## Search over strain along [100] under uniaxial stress for the wanted Fermi velocity of TiNbMo2 (Imm2)

We want the strain along [100] under uniaxial stress at which the Fermi velocity of TiNbMo2 (Imm2) comes to 4.262 ×10⁵ m/s, give or take 0.010 ×10⁵ m/s, and we are finding it with PBE in CP2K. Runs are only possible at -1.6, -0.8, 0, +0.8 and +1.6 %.

We started at -1.6 % and got 4.364 ×10⁵ m/s. A value that is too high from the very end of the range narrows things down to one side. Our next run therefore used -0.8 %, and it returned 4.263 ×10⁵ m/s. We are now within the tolerance of the target, so no further runs are needed. In total the search took two runs.